The aim is the biaxial strain in the (110) plane that brings the strain normal to the plane of Sr2ZrTiO6 (I4/m) to 2.0 % within 0.2 %. The calculations use PET-OMat-S in UPET. Calculations are available only at -3, -1.5, +1.5 and +3 %.

A first run at +3 % returns -1.6 %. The value so far is too low. Since a crystal that is stretched in a plane usually gets thinner across it, the next run used +1.5 %, which gave -0.9 %. A straight line through the two most recent points meets the target near -4.7 %. The run at -3 %, the nearest possible setting, yields 2.1 %. This value falls within the tolerance, and no further runs are needed.

The runs described above are listed below in the order in which they were made.

| strain (%) | normal strain (%) |
|---|---|
| 3 | -1.6 |
| 1.5 | -0.9 |
| -3 | 2.1 |